The search described here concerns the biaxial strain in the (0001) plane at which the phonon-limited electron mobility at 300 K normal to the strained plane of AlGa2N3 (P3m1) attains 1279.24 cm²/(V s), allowing a deviation of 7.00 cm²/(V s). It relies on calculations with PBEsol, run in Quantum ESPRESSO 7.5. Mobilities combine HSE06 bands (VASP) with GGA electron–phonon couplings (Quantum ESPRESSO). The set of permitted settings comprises 0, +1, +2 and +3 % and nothing beyond these.

The starting point is 0 %, which gives 1328.00 cm²/(V s). The search began at the edge of the range of settings, where the computed value proved too high. All remaining candidates lie on a single side, and among them +2 % is examined next, with a result of 1299.76 cm²/(V s). The last two runs, joined by a straight line, indicate the target at roughly +3.5 %. The closest setting that can be used is +3 %, where the result is 1265.52 cm²/(V s). Although the results for the adjacent settings +2 % and +3 % enclose the target of 1279.24 cm²/(V s), both lie outside the tolerance. Of the two, +3 % gives the closer value, 1265.52 cm²/(V s). On a linear interpolation the target would be reached at about +2.6 %.